**Finding the strain along [001] under uniaxial stress that sets the mean nearest-neighbour distance of TiO2 (Pbca)**

The task is to find the strain along [001] under uniaxial stress at which TiO2 (Pbca) has a mean nearest-neighbour distance of 1.919 Å, within 0.001 Å. Each trial is a Buckingham calculation in LAMMPS. It should be borne in mind that the computations are limited to -3, -2, -1 and 0 %.

The opening run is made at −3 %, and it returns 1.911 Å. As the current value is too low and stretching a crystal usually moves its atoms apart, the search moves to −2 %. This gives 1.913 Å. We moved in the right direction but fell short, and the next run is therefore at −1 %. It yields 1.916 Å. A straight line through the last two runs reaches the target at about 0.0 %. The nearest available setting is 0 %, which gives 1.919 Å. This lies within the tolerance, so we are finished after four runs.